Finding the biaxial strain in the (001) plane at which Cd4SeS3 (C2/m) reaches a target mean nearest-neighbour distance

The aim is to find the biaxial strain in the (001) plane at which Cd4SeS3 (C2/m) has a mean nearest-neighbour distance of 2.7229 Å, to within 0.0008 Å. The runs use PBE in VASP. Keep in mind that runs are restricted to -1.5, -1, -0.5 and 0 %.

The search begins at -1 %, with a result of 2.7307 Å. So far the result is too high. We know that stretching a crystal usually moves its atoms apart. That points to -1.5 %, which gives 2.7225 Å. Good enough. The search is finished. For exactly 2.7229 Å, interpolation between the runs gives roughly -1.476 %.